**A search of point defects in crystals that contain magnesium for a given defect formation energy**

Calculations with PBEsol in GPAW are used to search 11 point defects in crystals that contain magnesium for one with a defect formation energy of 1.75 eV, within 0.30 eV. Only one candidate is calculated at a time.

The table below lists the outward shift of the neighbours of the candidates, taken from earlier calculations.

| candidate | crystal structure | defect | mean outward shift of neighbours (Å) |
|---|---|---|---|
| Mg2Si | antifluorite | Si-on-Mg antisite, cell of 24 atoms | −0.1 |
| MgZn2O3 | R3 | Mg vacancy (site 1 of 2), cell of 23 atoms | 0.2 |
| MgIn2 | I4/mmm | Mg vacancy, cell of 26 atoms | 0.0 |
| MgZnGe2O6 | R3 | Ge-on-Zn antisite, cell of 40 atoms | 0.1 |
| MgCuBi | half-Heusler | Mg vacancy, cell of 23 atoms | 0.0 |
| MgZn2BeS4 | R3m | S vacancy (next to 3 Be and 1 Mg), cell of 31 atoms | 0.0 |
| MgFe2O4 | I4_1/amd | Fe-on-Mg antisite, cell of 28 atoms | −0.1 |
| Mg2SiGeO6 | R3 | O vacancy (site 2 of 2), cell of 39 atoms | 0.0 |
| MgSiN2 | I-42d | Si vacancy, cell of 31 atoms | 0.3 |
| Li6MgCl8 | Fm-3m | Cl vacancy (5-fold site), cell of 29 atoms | 0.0 |
| Mg2Ge | antifluorite | Ge vacancy, cell of 23 atoms | −0.1 |

Earlier results for point defects in crystals that contain magnesium show a tendency for a larger outward shift of the neighbours to go with a higher defect formation energy, and this tendency guides the search. The search is begun with the O vacancy in Mg2SiGeO6, for which 5.92 eV is obtained. The value lies above the target. A candidate with a smaller outward shift of the neighbours is therefore needed, and the Si-on-Mg antisite in Mg2Si, with −0.1 Å, is calculated, giving 1.76 eV. The search is concluded here, as this crystal gives the required value.